**Finding the biaxial strain in the (001) plane that gives a target band gap for HfO2 (P2_1/c)**

The aim is the biaxial strain in the (001) plane at which HfO2 (P2_1/c) has a band gap of 4.089 eV (tolerance 0.010 eV). Runs were done with PBE in VASP. There are no runs outside -2, -1, 0, +1 and +2 %, so intermediate settings cannot be checked.

A first run at 0 % yields 4.029 eV. That is too low, and one run does not show which direction helps, so I ran +1 % as well: 3.983 eV. Fitting a line through the last two results puts the target near -1.3 %. I ran the nearest setting, -1 %: 4.087 eV. The target was 4.089 eV, and this result is within the tolerance, which ends the search.